Finding the biaxial strain in the (001) plane that gives Ni2SiGe (Pmn2_1) its wanted mean nearest-neighbour distance

Which biaxial strain in the (001) plane gives Ni2SiGe (Pmn2_1) a mean nearest-neighbour distance of 2.288 Å, within 0.001 Å, is the question here, and calculations with PBEsol in VASP settle it. We restrict the runs to -2, -1, 0, +1 and +2 %, and no intermediate settings are computed.

The first run, at 0 %, gives 2.295 Å. The search now has a value that is too high. Because stretching a crystal usually moves its atoms apart, it turns to −2 %, and this run produces 2.281 Å. Drawing a straight line through the two latest results puts the target near −1.0 %. At −1 %, the closest setting on offer, the result is 2.288 Å. This meets the target of 2.288 Å within the tolerance, so no further runs are needed.